This memo reports a search for the pressure at which CuPt (P4/mmm) has a mean nearest-neighbour distance of 2.6532 Å, to within 0.0010 Å. All runs use PBE in GPAW. Only the following settings can be checked: 0, 1.5, 3, 4.5 and 6 GPa.

Run 1 was made at 0 GPa and gave 2.6711 Å. Current result: too high. It is known that pressure usually brings the atoms closer together. That points to 3 GPa, which gives 2.6562 Å.

Right direction, but short of the target. Going on to 4.5 GPa gives 2.6492 Å. The search ends without a match. The target of 2.6532 Å lies between the results for 3 GPa and 4.5 GPa, two neighbouring settings, but neither is within tolerance. The closest is 3 GPa, with 2.6562 Å. A straight line between the two results reaches the target at about 3.6 GPa.